A search over crystals of space group I4_1md for a given mean nearest-neighbour distance

Among 15 crystals of space group I4_1md, I looked for one with a mean nearest-neighbour distance of 2.63 Å to within 0.05 Å. The calculations were done with PBE in the unnamed code, one candidate at a time. We already know the mean atomic mass of all the candidates. They are listed here:

\begin{tabular}{lr}
\hline
candidate & mean atomic mass (u) \\
\hline
NbN & 53.5 \\
TaP & 106.0 \\
TaN & 97.5 \\
LaInSb & 125.2 \\
HfVO4 & 48.9 \\
TaMoSi2Ge2 & 79.7 \\
TiVO4 & 27.1 \\
TaAs & 127.9 \\
NbP & 61.9 \\
LaInBi & 154.2 \\
Ga2TeS2 & 66.2 \\
NbAs & 83.9 \\
HfGeO4 & 52.5 \\
LuAuSeS & 120.7 \\
LaInAs & 109.6 \\
\hline
\end{tabular}

What helps here is that, for crystals of space group I4_1md, earlier results show a higher mean atomic mass mostly going with a larger mean nearest-neighbour distance. I picked candidates on that basis.

I started with HfGeO4, which gave 1.93 Å. That is too low, so the next candidate has a higher mean atomic mass: LuAuSeS, with 120.7 u. It gave 2.71 Å. From the two latest results, a straight line suggests a mean atomic mass of roughly 113.7 u. Among the remaining candidates, LaInAs is closest with 109.6 u. Its result was 2.93 Å. Here the rule of thumb failed: LaInAs moved the result away from the target. Other things besides the mean atomic mass play a part, and the search went on. Since the result is above the target, I moved to a lower mean atomic mass and took NbAs (83.9 u), which gave 2.63 Å. That matches the target of 2.63 Å within the tolerance, so this is the crystal I was looking for. It took four runs to find it.